The thickness of a film with (11-20) faces that gives AlAg (WC type) a chosen mean nearest-neighbour distance

The task is to find a thickness of a film with (11-20) faces for AlAg (WC type). At that thickness of a film with (11-20) faces, the mean nearest-neighbour distance should be 2.6702 Å, within 0.0020 Å. Calculations with PBEsol in GPAW answer this. The settings at which a calculation may be performed are restricted to 4.4, 5.8, 7.3 and 8.8 Å.

A first calculation at 8.8 Å gives 2.6760 Å. The first value was too high. It came from a setting at the end of the range. Every other setting lies on the same side. We try 5.8 Å and get 2.6315 Å. One result is above the target, the other below. They come from 5.8 Å and 8.8 Å. The next run is at 7.3 Å, and it yields 2.6713 Å. The value is close enough to the target. No further runs are needed.